**Selecting from crystals of space group R3m that contain selenium by volume per atom**

Using GPAW with r2SCAN, the workflow calculates the volume per atom of 8 crystals of space group R3m that contain selenium one by one until it finds a value of 31.736 Å³, within 0.400 Å³.

The table below gives the mean atomic mass of each candidate, which is available before the search begins.

| candidate | mean atomic mass (u) |
|---|---|
| ZnBiAsSe | 107 |
| Hg2TeSe | 152 |
| VCu3SeS3 | 52 |
| SnPbSeS | 109 |
| Zn2TeSe | 84 |
| ZnCdSe2 | 84 |
| MgPbTeSe | 110 |
| GaTlSeS | 96 |

In earlier results for crystals of space group R3m that contain selenium, crystals whose mean atomic mass is higher mostly have a volume per atom that is larger, which serves as a guide for the selection.

Starting the search, SnPbSeS is calculated first and gives 27.085 Å³. The result falls short of the target, so the search moves to Hg2TeSe, whose mean atomic mass of 152 u is higher. It gives 32.604 Å³. Since the result lies above the target, a crystal with a lower mean atomic mass is taken next: MgPbTeSe, at 110 u, which gives 27.690 Å³. No crystal found in the search reaches 31.736 Å³, and the workflow therefore closes after three runs. Following the rule used to choose candidates, and in light of the values already computed, the mean atomic mass of the wanted crystal is expected to lie between 110 u and 152 u. None of the untried candidates does, so the search ends with Hg2TeSe's 32.604 Å³ as the closest result.